At which biaxial strain in the (0001) plane does the volume per atom of Zn5CdO6 (P3m1) come to 13.03 Å³, within 0.01 Å³? Calculations with MACE-MPA-0 in MACE 0.3.16 answer this. Runs are available only at the following settings: -1, -0.5, 0, +0.5 and +1 %.

The search starts at +0.5 %, which gives 13.17 Å³. Going to 0 % is the natural next step, because the value is too high and stretching a crystal usually gives it more volume. The run at 0 % gives 13.10 Å³. From a straight line through the two latest results, the target should be reached at roughly -0.50 %. At -0.5 %, the nearest setting available, the result is 13.03 Å³. That is within the tolerance, so the search ends here.